Here the biaxial strain in the (0001) plane is varied until the mean nearest-neighbour distance of TiAs (NiAs type) comes to 2.5916 Å, allowing 0.0009 Å either way. Each run is a PBEsol calculation in VASP 6.6.1. Of all the settings one might want, only -0.8, 0, +0.8 and +1.6 % can actually be computed.

The first calculation is at 0 % and yields 2.5780 Å. The value so far is too low. Since stretching a crystal usually moves its atoms apart, the next setting to try is +0.8 %, which gives 2.5845 Å. A straight line through the last two runs reaches the target at about +1.67 %. The nearest available setting is +1.6 %, which gives 2.5916 Å. This result is close enough to 2.5916 Å, and the search ends after three runs.